Search for a target band gap among crystals of three elements

Target: a band gap of 2.9 eV (tolerance 0.2 eV) among 10 crystals of three elements. I run HSE06@PBE in GPAW 26.7.0 on one candidate after another. Before these calculations I had relaxed all crystal structures with r2SCAN.

The mean atomic mass of each candidate, known before the search:

| candidate | mean atomic mass (u) |
|---|---|
| GaIn3P4 (P3m1) | 67.26 |
| Si8Ge7C (C2) | 46.57 |
| RbSe3Cl (R3m) | 71.57 |
| Ba2SO (P4/mmm) | 80.68 |
| YAl3O6 (C2/m) | 26.58 |
| RbAsF6 (R-3) | 34.30 |
| W3MoO12 (I4mm) | 52.47 |
| SrHfO3 (I4/mcm) | 62.82 |
| Al4Sb3As (Pmm2) | 68.52 |
| YAlO3 (R-3c) | 32.78 |

In earlier results for crystals of three elements, mean atomic masses and band gaps mostly move in opposite directions, a higher mean atomic mass with a smaller band gap. That guides which candidate I try. The first crystal I calculate is YAlO3, with a band gap of 7.0 eV. Above target, so I go to SrHfO3, with a higher mean atomic mass of 62.82 u, and get 5.9 eV. Too high, so next a crystal with a higher mean atomic mass: Ba2SO, at 80.68 u. It gives 3.0 eV. This is the crystal I was looking for, and the search ends after three runs.